# A screen of sheets that contain sulfur by electron affinity

The aim is to find, among 13 sheets that contain sulfur, a crystal whose electron affinity is 5.50 eV to within 0.09 eV. Candidates were calculated one after another using LDA in GPAW 26.7.0.

Values of the band gap from earlier calculations are available for all candidates and are shown in the table.

\begin{tabular}{lrr}
\hline
candidate & form & band gap (eV) \\
\hline
PbS & single layer & 1.468 \\
Al4Te2SeS & single layer & 1.596 \\
HfNb2MoSe4S4 & single layer & 0.190 \\
Al2SeS & 4 layers & 1.377 \\
CrSBr & single layer & 0.349 \\
SnS & single layer & 1.159 \\
Ge2Sb2S5 & 2 layers & 0.248 \\
GeSnSe2S2 & single layer & 0.308 \\
Pt2SnTe2Se2S2 & single layer & 1.275 \\
Zr2PtSnS8 & single layer & 0.838 \\
PtS2 & 2 layers & 0.653 \\
MoS2 & 2 layers & 1.165 \\
In4Te2SeS & single layer & 1.448 \\
\hline
\end{tabular}

Within sheets that contain sulfur, the band gap and the electron affinity have mostly moved in opposite directions in earlier results, those with a larger band gap having a smaller electron affinity. The next candidate is chosen accordingly. The search begins with MoS2, which gives 4.47 eV. As the result falls short of the target, the search moves to a smaller band gap. The next candidate, PtS2 (0.653 eV), yields 4.95 eV. To raise the result, a candidate with a smaller band gap is needed. CrSBr, at 0.349 eV, gives 5.32 eV. The last two results define a straight line. It reaches the target at a band gap of about 0.201 eV. Among those left, HfNb2MoSe4S4 is closest, at 0.190 eV, and gives 5.87 eV. Linear estimate from the last two results: a band gap of about 0.297 eV. The closest remaining candidate is GeSnSe2S2, at 0.308 eV. It gives 5.71 eV. No untried candidate has a band gap in the range from 0.308 eV to 0.349 eV, which is where the results so far and the guiding rule place the wanted crystal. The search therefore stops here. The nearest value obtained was 5.32 eV, for CrSBr.